Biaxial strain in the (111) plane as a control on the minimum direct gap of Sr2HfTiO6 (Fm-3m)

At which biaxial strain in the (111) plane does the minimum direct gap of Sr2HfTiO6 (Fm-3m) come to 2.19 eV, within 0.01 eV? Calculations with LDA in SIESTA are used to answer this. All calculations start from structures previously relaxed with PBE. Only the settings 0, +0.8, +1.6 and +2.4 % were available for the runs.

A first run is made at 0 % and gives 2.35 eV.
Starting at the edge of the range produced a result that was too high. The search therefore continues on the one remaining side with +1.6 %, for which the calculation gives 2.19 eV.
With this value inside the tolerance, the search stops after two runs.